### Biaxial strain in the (0001) plane and the density of Si5Sn (P3m1)

At which biaxial strain in the (0001) plane does the density of Si5Sn (P3m1) reach 3.202 g/cm³, within 0.010 g/cm³? Calculations with PET-OMAD-S in UPET answer this. The calculations can be done at -2.4, -1.2, 0, +1.2 and +2.4 % only.

The first run, at 0 %, gives 3.238 g/cm³. The value so far is too high. It is known that stretching a crystal usually lowers its density. The next run therefore used +2.4 % and gave 3.130 g/cm³. By a linear estimate from the last two runs, the target lies near +0.8 %. The closest setting is +1.2 %. Its result is 3.183 g/cm³. The search ends without a match. The settings 0 % and +1.2 % are neighbours, and the target of 3.202 g/cm³ lies between their results. Neither result is within the tolerance. The closest is +1.2 %, with 3.183 g/cm³. A straight line between the two results reaches the target at about +0.8 %.